### A search over the strain along [11-20] under uniaxial stress for a desired transverse strain in Ta5NbN6 (P-6)

Calculations with PBEsol in VASP 6.6.1 are used to find the strain along [11-20] under uniaxial stress at which the transverse strain of Ta5NbN6 (P-6) matches -0.3 %, with a tolerance of 0.1 %. Runs were possible at -2.4, -1.2, +1.2 and +2.4 % only, and the discussion below is confined to these settings.

As a starting point, the calculation at -1.2 % gives 0.3 %. At +2.4 %, the calculation gives -0.6 %. This setting was selected because the preceding value was too high and because a crystal that is stretched in one direction usually shrinks across it. The straight line defined by the last two results crosses the target at roughly +1.2 %. The run at +1.2 %, the nearest setting, gives -0.3 %. This is sufficiently close to the target value of -0.3 %, and the search ends here.

The entries below correspond to the runs just described and are given in the order of execution.

```
strain (%)  transverse strain (%)
-1.2                          0.3
2.4                          -0.6
1.2                          -0.3
```